Screening crystals of space group R-3m for a chosen value of the bulk modulus

To find which of 8 crystals of space group R-3m reaches a bulk modulus of 133 GPa within 7 GPa, the candidates are calculated one by one with PET-OMAD-S in UPET. Earlier calculations give the volume per atom of each candidate, as listed below.

| candidate | volume per atom (Å³) |
|---|---|
| BaGeF6 | 13.798 |
| HfTi4N5 | 9.711 |
| ScTaC2 | 11.444 |
| Sc6GaN7 | 10.884 |
| Zr5Al2C3 | 16.138 |
| Ba2CuBrO2 | 25.514 |
| YHfN2 | 12.568 |
| K4PCl | 37.448 |

The choice of the next candidate draws on earlier results for crystals of space group R-3m: there, a larger volume per atom mostly accompanies a lower bulk modulus.

With BaGeF6 as the first candidate, the result is 54 GPa.

To bring the value up, the next candidate is HfTi4N5, whose volume per atom is smaller at 9.711 Å³. The result is 263 GPa.

The last two results, joined by a straight line, point to a volume per atom of about 12.253 Å³. With 12.568 Å³, YHfN2 comes closest of the remaining candidates. Its result is 202 GPa.

After three runs, the search ends without a match. Going by the results so far and the rule that guided the search, the wanted crystal should have a volume per atom between 12.568 Å³ and 13.798 Å³, yet none of the untried candidates falls in that range. The closest result was that of YHfN2, with 202 GPa.